At what share of Pt replaced by Ru does the volume per atom of Pt (fcc) reach 14.765 Å³, within 0.090 Å³? Calculations with PBEsol in VASP 6.6.1 answer this question. Runs are possible at 0, 25, 50, 75 and 100 % and at no other setting.

Starting at 50 %, we obtain 14.122 Å³.

The first result is too low. A second run at 0 % is needed to see the trend, and it gives 15.018 Å³.

A linear estimate from the last two runs puts the target near 14 %. We run at 25 %, the closest available setting, and obtain 14.579 Å³.

The search therefore finds no suitable setting. The target of 14.765 Å³ lies between the results of the adjacent settings 0 % and 25 %. Both lie outside the tolerance. The closer one is 25 %, which yields 14.579 Å³. Interpolating linearly between the two gives about 14 %.

For reference, the next table records every run in this section. The rows follow the order in which the runs were made.

```
share replaced (%)  volume per atom (Å³)
50                                14.122
0                                 15.018
25                                14.579
```